Matching a required band gap within crystals that contain zirconium

There are 11 crystals that contain zirconium to choose from, and the goal is a band gap of 2.225 eV within 0.030 eV. Candidates are calculated in turn with PBE in FLEUR. These runs start from structures that had already been relaxed with PBE+D3(BJ). The mean atomic mass is already known for every candidate and is listed below.

```
candidate          mean atomic mass (u)
ZrS2 (CdI2 type)                  51.78
ZrSnO4 (P-3m1)                    45.66
ZrTiSn2Te8 (P2/m)                116.44
ZrHfS4 (C2/m)                     66.33
ZrHf3Se2S6 (Pm)                   81.42
Zr2TeSeS2 (Pm)                    75.52
ZrPtS4 (P2/m)                     69.09
ZrTe2 (CdI2 type)                115.47
ZrHfSe2S2 (P3m1)                  81.96
ZrSnSe3S (P3m1)                   79.82
ZrSnSe4 (P2/m)                    87.64
```

In earlier results for crystals that contain zirconium, the mean atomic mass and the band gap mostly move in opposite directions. A higher mean atomic mass therefore points to a smaller band gap, and that guides the choice. The search begins with ZrTe2, which gives 0.000 eV. The result is below the target, so I moved to a crystal with a lower mean atomic mass, namely ZrSnO4 at 45.66 u. It gives 2.225 eV. That matches the target within the tolerance, so the search stops with this crystal.